**A chosen effective hole mass for LuNbO4 (P-4m2), reached by varying the pressure**

The target for LuNbO4 (P-4m2) is an effective hole mass of 1.493 mₑ, within 0.009 mₑ. The setting to find is the pressure, and PBE calculations in SIESTA are used for it. Keep in mind that runs are restricted to 0, 5, 10, 15 and 20 GPa.

A first run at 0 GPa comes out at 1.566 mₑ. We started at the end of the range, and the result came out too high. That leaves settings on one side only. Next is 5 GPa, which gives 1.497 mₑ. That matches 1.493 mₑ within the tolerance, so no more runs are needed.